Sought: the biaxial strain in the (001) plane that brings the band gap of YSc2GaN4 (P4/mmm) to 0.24 eV, within 0.01 eV. Each run uses PBE in VASP. Runs are restricted to -1.5, -0.75, 0, +0.75 and +1.5 %, and the search is confined to these settings.

A first run at 0 % yields 0.30 eV. The value is too high. One run gives no direction, so the next run is at −0.75 %, giving 0.27 eV. A linear estimate puts the target at roughly −1.50 %, so the next run is at −1.5 %, the closest setting. It gives 0.24 eV. That meets the target: at −1.5 %, the result is 0.24 eV, after three runs.